Among 13 crystals of space group Cm that contain selenium, we seek one with a volume per atom of 33.969 Å³ to within 0.500 Å³, calculating the volume per atom with PBEsol in VASP 6.6.1 for one candidate at a time.

For each candidate, the mean atomic mass is available in advance and is shown below.

```
candidate,mean atomic mass (u)
Ag2HgGeTe3Se,119
Mg2TeSe,64
Ag2HgSiTeSe3,101
Al4Te2SeS,59
Cd5PbSe3S3,92
Cs6ZnSnSe6,104
ZnCd3SeS3,72
Pt4Se3S5,98
Mg2ZnCdSe2S2,56
Cd4Se3S,90
Zn2CdTe2Se,96
Hg6Te5Se,160
LiSbSe2,72
```

Previous results for crystals of space group Cm that contain selenium reveal a positive correlation: those with a higher mean atomic mass mostly exhibit a larger volume per atom. This informs the order of evaluation.

1. We begin with Cd5PbSe3S3, for which the volume per atom is 27.692 Å³.
2. As this falls short of the target, a crystal with a higher mean atomic mass is chosen next: Ag2HgGeTe3Se, with 119 u, which gives 29.769 Å³.
3. Since the result lies below the target, the next candidate should have a higher mean atomic mass. The choice is Hg6Te5Se (160 u), giving 33.622 Å³.

Agreement with 33.969 Å³ is achieved within the tolerance, identifying this crystal as the one sought.